# Adjusting the thickness of a film with (110) faces to give GaP (zinc blende) a chosen ionisation energy

The aim is an ionisation energy of 5.286 eV for GaP (zinc blende), within 0.004 eV, by changing the thickness of a film with (110) faces. Each setting was calculated with PBEsol, using Quantum ESPRESSO. Since the calculations can only be done at 3.8, 9.6, 15.4 and 21.1 Å, the question really comes down to which of these settings gets closest.

Starting at 9.6 Å, the value is 5.320 eV.

Too high so far. To see which way the value moves, a second run was made at 21.1 Å, with the result 5.288 eV.

This result is within the tolerance, which ends the search.